Calculations with PBE, run in Quantum ESPRESSO, are used to find the biaxial strain in its plane that gives WSeS (single layer) a minimum direct gap of 1.44 eV within 0.03 eV. Only the settings 0, +0.8, +1.6 and +3.2 % are available for runs.

The search begins at 0 %, with a result of 1.70 eV. The first value, obtained at the extreme setting, exceeds the target. Only one side is left open, and the next run, with +1.6 %, gives 1.51 eV. The direction was correct but the distance insufficient, so +3.2 % is tried next. It yields 1.34 eV. Result: no setting found. The target (1.44 eV) lies between the values from +1.6 % and +3.2 %, two neighbouring settings, and both miss the tolerance. The closest value is 1.51 eV, from +1.6 %. A linear estimate between them gives about +2.26 %.